Sought among 15 crystals of space group P3m1: a minimum direct gap of 0.86 eV, within 0.09 eV. Candidates are calculated one at a time with PBEsol0 in PySCF. Geometries come from a relaxation with PBE.

Already known mean atomic mass per candidate:

| candidate | mean atomic mass (u) |
|---|---|
| Al3BiSbP | 73.8 |
| GaAlN2 | 31.2 |
| Al3SbAsP | 51.4 |
| Al3InP4 | 40.0 |
| SiGe3 | 61.5 |
| AlGaInAs3 | 72.7 |
| CuAuBr2 | 105.1 |
| Si2Ge | 42.9 |
| CuAuCl2 | 82.9 |
| Al2GaP3 | 36.1 |
| Al2GaAs3 | 58.1 |
| Zn2TeSe | 84.3 |
| Si2SnC3 | 35.2 |
| Al2SbP | 51.7 |
| CuAuI2 | 128.6 |

Earlier results for crystals of space group P3m1 show that a higher mean atomic mass mostly goes with a smaller minimum direct gap. This guides the choice of candidates. Starting with Al3SbAsP: minimum direct gap 1.75 eV. The value is above the target, so the next candidate has a higher mean atomic mass. This is Al3BiSbP (73.8 u), which gives 0.81 eV. Close enough to 0.86 eV, so this is the crystal sought.